BN (wurtzite): mean nearest-neighbour distance against biaxial strain in the (0001) plane

We look for the biaxial strain in the (0001) plane at which BN (wurtzite) has a mean nearest-neighbour distance of 1.582 Å. A deviation of up to 0.001 Å is accepted. Each run is a PBE calculation with CP2K 2026.2. Runs can be done at -0.75, 0, +0.75 and +1.5 % and nowhere else. Any answer has to come from one of these settings.

At +0.75 %, the first calculation gives 1.579 Å. The last result is too low. The relevant physics is that stretching a crystal usually moves its atoms apart. +1.5 % lies on the side this suggests. Its result is 1.582 Å. That is within the tolerance of the target. The search ends here.